We sought the pressure at which the Young's modulus of Mg (hcp) reaches 57.83 GPa to within 0.40 GPa, using PET-OMAD-S calculations in UPET 0.3.1. Runs are available at 0, 0.5, 1 and 2 GPa and at no other settings.

At 0.5 GPa, the initial run gave a value of 51.91 GPa. With the value too low and only one run available, the direction was uncertain, so a second calculation was carried out at 1 GPa. It gave 54.18 GPa. A straight line through the last two points reaches the target at about 1.80 GPa. The nearest available setting is 2 GPa, which gave 58.00 GPa. With this value inside the tolerance, the search was concluded.